# Adjusting the biaxial strain in the (0001) plane to reach a target mean nearest-neighbour distance in Sr3HfTi2O9 (P-3m1)

For Sr3HfTi2O9 (P-3m1), the aim was to find the biaxial strain in the (0001) plane at which the mean nearest-neighbour distance reaches 2.086 Å, to within 0.003 Å. The calculations were made with PBEsol in VASP 6.6.1. As it stands, we can compute results at -3, -1.5, 0, +1.5 and +3 % and at no other settings.

The starting point was 0 %, where the result was 2.116 Å. It is known that stretching a crystal usually moves its atoms apart. As the value was too high, the next run used -1.5 %, and the result was 2.103 Å. The last two runs, joined by a straight line, suggest about -3.5 %. At -3 %, the nearest setting available, the result was 2.086 Å. As this is within the tolerance, no further runs were needed. The search took three runs in total.